Here it is shown how one of 10 crystals of two elements can be found with a volume per atom within 1.000 Å³ of 9.014 Å³. Each calculation is made with PET-OMat-S+D3(BJ) in UPET and covers a single candidate.

For all candidates, the mean atomic mass is known in advance. It is given in the table below.

| candidate | mean atomic mass (u) |
|---|---|
| Ga2S3 (P-3m1) | 47 |
| WS2 (R3m) | 83 |
| InBr3 (C2/m) | 89 |
| Al2O3 (R3m) | 20 |
| GeP (C2/m) | 52 |
| SnS2 (CdI2 type) | 61 |
| YI3 (P-31m) | 117 |
| SnBr4 (P-43m) | 88 |
| SiSe2 (P3_121) | 62 |
| Al2O3 (C2/m) | 20 |

Earlier results for crystals of two elements show that those with a higher mean atomic mass mostly have a larger volume per atom. This is used to guide the choice of the next candidate.

The search is started with SnS2. Its volume per atom comes out as 22.607 Å³. The result lies above the target. For this reason Al2O3 (R3m) is taken next, as its mean atomic mass is lower (20 u). A value of 9.136 Å³ is obtained. The crystal that was sought has thus been found.